Among 10 silicon-doped crystals, I looked for one with a substitution energy of 3.97 eV within 0.10 eV, calculating the substitution energy with PBEsol in the unnamed code for one candidate at a time. Table 1 lists the change in volume per atom of each candidate, taken from earlier calculations.

| candidate | crystal structure | defect | change in volume (%) |
|---|---|---|---|
| TiAlCu2 | Heusler | Si-doped, cell of 32 atoms | -0.6 |
| ThGa2 | P6/mmm | Si-doped, −0.75% biaxial strain in the (0001) plane, cell of 24 atoms | -0.4 |
| V3As2Se3 | P-62m | Si-doped, cell of 24 atoms | -0.9 |
| Mg2AlIn | P2/m | Si-doped, cell of 32 atoms | -0.5 |
| ZrZnN2 | P3m1 | Si-doped, cell of 36 atoms | 2.8 |
| Al3GaO6 | Cm | Si-doped, cell of 30 atoms | 0.9 |
| Zn2AsHO5 | P-1 | Si-doped, cell of 36 atoms | -1.9 |
| In3AgP2Te2 | P-4m2 | Si-doped, cell of 32 atoms | 0.1 |
| In2SbAs | R3m | Si-doped, cell of 28 atoms | -2.0 |
| InAg2BiS4 | Pmn2_1 | Si-doped, cell of 32 atoms | -3.6 |

I chose candidates using a trend seen in earlier results for silicon-doped crystals: those with a larger change in volume per atom mostly also have a higher substitution energy. The search opened with Si-doped InAg2BiS4, which yielded -0.05 eV. The result lies below the target, which calls for a larger change in volume per atom. I took Si-doped In3AgP2Te2, at 0.1 %, and its calculation gave 1.03 eV. With the result too low, I selected Si-doped ZrZnN2, which has a larger change in volume per atom of 2.8 %. It yielded 3.98 eV. This agrees with 3.97 eV within the tolerance, so no further candidates needed to be examined.